# Strain normal to the plane of Cu2SnS3 (Cc) as a function of biaxial strain in the (001) plane

For Cu2SnS3 (Cc), the biaxial strain in the (001) plane is sought at which the strain normal to the plane equals −0.864 % to within 0.200 %. Each run uses PBE in VASP. The available settings are limited to -2.4, -1.2, +1.2 and +2.4 %.

A first calculation at +2.4 % gives −1.644 %.

Given that a crystal that is stretched in a plane usually gets thinner across it and that the present value is too low, the next run uses −1.2 %. Its result is 0.897 %.

From a linear estimate through the last two points, the target lies at about +1.3 %. The run at the nearest available setting, +1.2 %, gives −0.841 %.

With this result inside the tolerance, the search is complete after three runs.